## Matching a required volume per atom within crystals that contain strontium

The aim is to find which of 10 crystals that contain strontium has a volume per atom of 18.1 Å³, to within 0.2 Å³. The volume per atom is calculated for one candidate at a time with SevenNet-l3i5 in SevenNet. The candidates are listed below with their mean atomic mass, which is already known.

| candidate | structure | mean atomic mass (u) |
|---|---|---|
| Sr5AlHg4 | P4/mmm | 127 |
| BaSrHfTiO6 | P4/nmm | 55 |
| BaSrTiO4 | I4mm | 48 |
| Sr2NbFeO6 | P4/mmm | 42 |
| Sr2ZrHfO6 | P4/m | 54 |
| SrNiO2 | Cmcm | 45 |
| SrF2 | fluorite | 42 |
| SrFeCO2 | P4/mmm | 37 |
| SrCoNiAs2 | I-4m2 | 71 |
| SrZrNi4P4 | C2/m | 54 |

For crystals that contain strontium, previous results suggest that the volume per atom is mostly larger when the mean atomic mass is higher, and the candidates are chosen with this in mind.

First, SrFeCO2 is calculated: 12.1 Å³. Too low, so SrCoNiAs2 is chosen next for its higher mean atomic mass of 71 u. Its result is 18.2 Å³. This is the crystal being sought, so the search ends here.